Among 10 crystals of space group P-43m, a crystal with an effective electron mass of 0.329 mₑ, within 0.020 mₑ, was sought. Candidates were calculated one after another with PBEsol in GPAW. The band gap of each candidate was already known from earlier calculations and is listed below.

| candidate | band gap (eV) |
|---|---|
| K5Na3S4 | 2.31 |
| CuAg3I4 | 1.05 |
| Sr4Cl5F3 | 5.14 |
| Mg4Cl5F3 | 3.41 |
| K3Na5S4 | 2.35 |
| Li4AlGa3C4 | 1.07 |
| Ca4Cl5F3 | 5.10 |
| Ca4H7F | 0.88 |
| Ga3AlAs4 | 0.72 |
| MgCd3Te4 | 1.05 |

Previous results for crystals of space group P-43m indicated that the band gap and the effective electron mass mostly rose together, with a larger band gap usually meaning a larger effective electron mass. This informed the selection.

1. The first candidate was Mg4Cl5F3, whose effective electron mass came out as 0.358 mₑ.
2. To bring the value down, the search moved to a smaller band gap: K3Na5S4, with 2.35 eV, gave 0.310 mₑ.

The search therefore ended with this crystal, which came within the tolerance of the target.